At which biaxial strain in the (001) plane does the mean nearest-neighbour distance of TiO2 (I4_1/amd) reach 1.909 Å, within 0.004 Å? Calculations with Buckingham in LAMMPS answer this. No settings other than -2.4, -1.2, 0, +1.2 and +2.4 % are available for runs.

The search starts at 0 %, with a result of 1.927 Å. The current value is too high. It is known that stretching a crystal usually moves its atoms apart. The next setting is therefore −2.4 %, giving 1.891 Å. The last two runs, joined by a straight line, put the target at about −1.2 %. The run at −1.2 %, nearest available, gives 1.909 Å. That is close enough to the target, so the search stops here.